Which of 11 films that contain tin has an electron affinity of 5.1 eV, to within 0.1 eV? To answer this, the electron affinity is calculated with PBEsol in GPAW 26.7.0 for one candidate at a time.

The band gap of each candidate is known from earlier calculations and is listed below.

```
candidate,crystal structure,film,band gap (eV)
Cd2SnO4(010),Pbam,10.0 Å,0.7
Ge4SnTe5(010),Cm,6.3 Å,0.3
CsRbSnF6(11-20),P3m1,6.2 Å,5.4
SnSiO4(010),P2_1/c,4.6 Å,2.2
Ge2SnC3(010),Imm2,"5.0 Å, H-capped",2.5
Sn2PbS3(11-20),P-3m1,4.1 Å,1.4
Sr2HfSnO6(100),I4/m,5.7 Å,3.0
TiSnS4(110),Imma,12.5 Å,0.4
ZnSnO3(0001),R-3,14.0 Å,1.9
SnPbTe2(110),P4/mmm,12.7 Å,0.5
ZnSnN2(11-20),P3m1,5.1 Å,0.3
```

For films that contain tin, earlier results suggest that a larger band gap usually accompanies a smaller electron affinity, and the candidates are chosen with this in mind. Sn2PbS3(11-20) is calculated first and gives 3.4 eV. To raise the result, the search moves to a smaller band gap, selecting ZnSnN2(11-20) (0.3 eV). The value obtained is 5.1 eV. Accordingly, this is the crystal that was looked for, and no further candidates need be examined.